**InP (zinc blende): setting the volume per atom by way of the strain along [111] under uniaxial stress**

For InP (zinc blende), where does the volume per atom hit 26.64 Å³, to within 0.04 Å³, as we vary the strain along [111] under uniaxial stress? We find out with PBE in VASP. Now, runs can be done at -2.4, -1.2, 0, +1.2 and +2.4 %, but not at any other setting.

First we try -2.4 %. That gives 26.09 Å³.

What we have so far is too low. Physics helps here: stretching a crystal usually gives it more volume. Following that, the next setting is -1.2 %, and it gives 26.27 Å³.

The linear estimate from the last two runs is about +1.3 %. We take +1.2 %, as close as we can get, which gives 26.63 Å³.

That result is within the tolerance, and the search ends.

Putting it all in one place, the table shows the runs from above in the same order as they were carried out.

```
strain (%)	volume per atom (Å³)
-2.4	26.09
-1.2	26.27
1.2	26.63
```